The task is to find, among 9 crystals of space group Cm that contain phosphorus, a crystal whose mean nearest-neighbour distance is 2.33 Å to within 0.01 Å. I run PET-MAD-S 1.6 calculations in UPET for one candidate after another. As a guide, here is the known mean atomic mass of each candidate.

```
candidate,mean atomic mass (u)
GaIn2AsP2,73
In4SbP2N,82
WMoSbP3,82
GaIn4Sb3P2,96
Au4Pb2SbP3,142
Al4AsP3,34
In2B2PN3,41
GaIn4BAs3P3,71
Al4Ga2As3P2N,46
```

For crystals of space group Cm that contain phosphorus, earlier results suggest that the mean nearest-neighbour distance is mostly larger where the mean atomic mass is higher. I let this guide the search.

The first candidate is WMoSbP3. Its mean nearest-neighbour distance comes out as 2.40 Å. To bring the value down, I go to a crystal with a lower mean atomic mass: GaIn4BAs3P3 (71 u). It gives 2.33 Å. With this crystal I have found the one with 2.33 Å, after two runs in all.